The transverse strain of Si5Ge3Sn2 (R3m) should come to -0.410 % (tolerance 0.040 %). The strain along [0001] under uniaxial stress is varied, and each setting is calculated with r2SCAN in VASP. Calculations are limited to -2.4, -1.2, +1.2 and +2.4 %.

Beginning with -1.2 %, the value comes out at 0.216 %. A crystal that is stretched in one direction usually shrinks across it. With the value too high, that points to +1.2 % as the next setting. Result: -0.201 %. On a linear estimate the target lies at about +2.4 %. The closest setting that can be run is +2.4 %: -0.382 %. Target reached, and the search ends after three runs.